**Which pressure gives Al3InAs2P2 (R3m) the wanted lattice parameter a**

Question: at which pressure does the lattice parameter a of Al3InAs2P2 (R3m) reach 3.951 Å, within 0.003 Å? Calculations with PBEsol in VASP 6.6.1 answer it. Runs are available only at 0, 1, 2 and 4 GPa.

The first run is at 0 GPa. It gives 4.015 Å.

Current value: too high. It is known that pressure usually shortens the lattice parameters. That points to 2 GPa, which gives 3.981 Å.

A straight line through the last two runs reaches the target at about 3.8 GPa. The nearest setting available is 4 GPa. It gives 3.950 Å.

This is within the tolerance. The search ends.

Each run from the text above is listed here in the order it was done.

```
pressure (GPa),a (Å)
0,4.015
2,3.981
4,3.950
```